Finding the biaxial strain in the (0001) plane that gave NbN (NiAs type) a set c-axis Drude plasma energy

Calculations with PBEsol in the unnamed plane-wave code were used to find the biaxial strain in the (0001) plane that brought the c-axis Drude plasma energy of NbN (NiAs type) to 3.987 eV, within 0.040 eV. The runs were limited to -2.4, -1.2, 0, +1.2 and +2.4 %. No other settings were possible.

The series began at +1.2 %, with a result of 4.076 eV.

Too high. With only one point the direction was not known, so a second run followed at +2.4 %, giving 4.240 eV.

Fitting a straight line to the last two runs gave about +0.5 %. The closest setting on hand, 0 %, was run next and gave 3.892 eV.

Between the neighbouring settings 0 % and +1.2 % the result crossed the target, 3.987 eV, but neither run landed within the tolerance. Best result: +1.2 %, giving 4.076 eV. A straight-line estimate placed the target near +0.6 %.